The target is a density of 13.200 g/cm³ ± 0.020 g/cm³ for LuMnHg2 (P4/mmm). The biaxial strain in the (100) plane is varied and each setting is evaluated with PBEsol in VASP. Calculations are available only at the following settings: -2, -1, 0, +1 and +2 %.

The first run, at 0 %, gives 13.061 g/cm³.

The result so far is too low. Given that stretching a crystal usually lowers its density, -1 % is chosen next and yields 13.149 g/cm³.

From a straight line through the last two runs, the target lies at about -1.6 %. The run at -2 %, the closest available setting, gives 13.213 g/cm³.

The target of 13.200 g/cm³ is thus reached within tolerance after three runs.